This entry searches for the share of B replaced by Al at which BN (P-6m2) has a band gap of 4.5 eV, within 0.1 eV. All runs use HSE06@PBE in GPAW 26.7.0. Before these calculations, all structures had been relaxed with rVV10. Runs are available only at 0, 33.3, 50, 83.3 and 100 %.

Starting at 100 % gives 3.0 eV. Since the first value was too low and came from an end setting, the search can only move one way. It moves to 83.3 %, which gives 3.3 eV. Right direction, but not far enough. So the next run is at 33.3 %. Result: 4.5 eV. This is within the tolerance. The search ends.

Runs, in the order made:

| share replaced (%) | band gap (eV) |
|---|---|
| 100 | 3.0 |
| 83.3 | 3.3 |
| 33.3 | 4.5 |